Calculations with r2SCAN in GPAW are used to find the pressure at which InCu3Ag2Sn2 (Pm) has a density of 9.16 g/cm³, to within 0.02 g/cm³. At settings other than 0, 1.5, 3 and 4.5 GPa, no runs could be done.

At 0 GPa, the first calculation gives 8.75 g/cm³. Up to this point the value was too low. It is known that pressure raises the density, so the search moved to 1.5 GPa and obtained 8.90 g/cm³.

From a straight line through the last two runs, the target should be reached near 4.1 GPa. The run at 4.5 GPa, the nearest available setting, gives 9.16 g/cm³. The difference from the target is within the tolerance, and the search was complete after three runs.